At which pressure does the lattice parameter b of Ni2PbO3 (Cmmm) come to 11.6222 Å, to within 0.0050 Å? Calculations with r2SCAN in VASP 6.6.1 are used to find out. Runs are limited to 0, 2, 4 and 6 GPa.

Run 1 at 0 GPa gives 11.6556 Å. So far the value is too high. It is known that pressure usually shortens the lattice parameters. The next setting is therefore 2 GPa, which gives 11.6203 Å. This is within the tolerance, and the search ends.